Our task is to find the strain along [0001] under uniaxial stress that brings the transverse strain of TaMoN2 (P3m1) to 0.14 %, within 0.03 %. Each trial is a calculation with PET-OMAD-S, run in UPET 0.3.1. Not every setting can be computed. The runs are limited to -1, -0.5, +0.5 and +1 %.

Our first run is at +0.5 %. It yields -0.13 %. Here the result is too low. Since a crystal that is stretched in one direction usually shrinks across it, we can tell where to look rather than guess. The next run uses -1 %, and it yields 0.26 %. From the last two points, a straight line predicts the target at roughly -0.54 %. At -0.5 %, the nearest available setting, we get 0.12 %. That value is near enough to the target, so we stop after three runs.

The runs described so far are gathered below. Each row is one run, listed in the order in which it was made.

| strain (%) | transverse strain (%) |
|---|---|
| 0.5 | -0.13 |
| -1 | 0.26 |
| -0.5 | 0.12 |